### Finding the strain along [100] under uniaxial stress that gives TaNb2N3 (Amm2) a chosen volume per atom

This section describes how I searched for the strain along [100] under uniaxial stress at which the volume per atom of TaNb2N3 (Amm2) equals 10.75 Å³ within 0.01 Å³, with calculations at the PBEsol level in VASP 6.6.1. Only -1.5, -0.75, 0, +0.75 and +1.5 % can be used as settings.

At -0.75 %, the first calculation yields 10.60 Å³. The value so far is too low. Since stretching a crystal usually gives it more volume, I moved to 0 %, which gave 10.65 Å³.

Drawing a straight line through the two most recent results puts the target at roughly +1.50 %. The nearest setting I can use is +1.5 %. It gives 10.75 Å³. That is close enough to the target of 10.75 Å³, and no further runs were needed.

I summarize every run from this section in the following table, in the order in which it was made.

```
strain (%)  volume per atom (Å³)
-0.75                      10.60
0                          10.65
1.5                        10.75
```